### Screening crystals that contain silicon for a target effective hole mass

The question was which of these 15 crystals that contain silicon has an effective hole mass of 1.525 mₑ, give or take 0.090 mₑ. I ran the candidates one by one with r2SCAN in VASP 6.6.1. The structures were relaxed with PBE before these calculations. From earlier calculations, the candidates have the following band gaps.

| candidate | band gap (eV) |
|---|---|
| HfSiSn2O8 (Immm) | 2.5 |
| Si4GeC5 (Cm) | 1.8 |
| Si2GeSnO8 (Immm) | 2.8 |
| Si2GeCO8 (P3) | 4.6 |
| TiSi2SnO8 (Pmmm) | 2.0 |
| CdSi2SnO7 (C2) | 3.2 |
| Si6GeSnO16 (C2/m) | 3.9 |
| LuScSi2O7 (C2) | 5.2 |
| TiSi2SnO8 (Pmmn) | 2.2 |
| Si6GeSnO16 (Fmmm) | 4.1 |
| SiGe3Pb4C8 (I-4m2) | 0.6 |
| TiSiO4 (Pnc2) | 2.6 |
| Si3GePb4C8 (I-4m2) | 1.0 |
| Ti3Pt3SiGe2 (C222_1) | 1.1 |
| Lu2TaNbSi4O16 (P-4m2) | 3.1 |

For crystals that contain silicon, earlier results show a clear trend. A larger band gap usually means a larger effective hole mass. So I picked candidates with that in mind.

I started with Ti3Pt3SiGe2, which gave 0.637 mₑ. That falls short. A crystal with a larger band gap should help, so I ran TiSiO4, whose band gap is 2.6 eV. It gave 1.488 mₑ. This one fits, so I stopped here.